## Searching crystals that contain germanium for a target transverse speed of sound

Candidates from a set of 10 crystals that contain germanium are calculated one at a time with SevenNet-l3i5 in SevenNet, until one shows a transverse speed of sound of 3.33 km/s within 0.10 km/s. The following table gives the mean atomic mass of each candidate, available before the search.

```
candidate    structure  mean atomic mass (u)
HfGeO4           F-43m                    53
Pt4Si3Ge5        P-43m                   102
HfGeO4              Pc                    53
SiGe2SnO8         Immm                    35
Hf2SiGeO8          I-4                    49
MgZnSi2GeO8         Cm                    27
In2CdGeO6        P-6m2                    51
Fe2SiGe3          I4mm                    60
NiRuGe2         P4/mmm                    76
Si4GeC5            R3m                    25
```

Among crystals that contain germanium, a higher mean atomic mass mostly goes with a lower transverse speed of sound in earlier results. We use this trend to choose the next candidate. Starting with SiGe2SnO8, we find a transverse speed of sound of 4.38 km/s. This is too high, so we turn to a crystal with a higher mean atomic mass: HfGeO4 (F-43m), with 53 u, gives 2.28 km/s. The straight line through the last two results meets the target at a mean atomic mass of about 44 u, so Hf2SiGeO8, with 49 u, comes next. It gives 3.37 km/s. This crystal therefore matches the target of 3.33 km/s, and the search stops after three runs.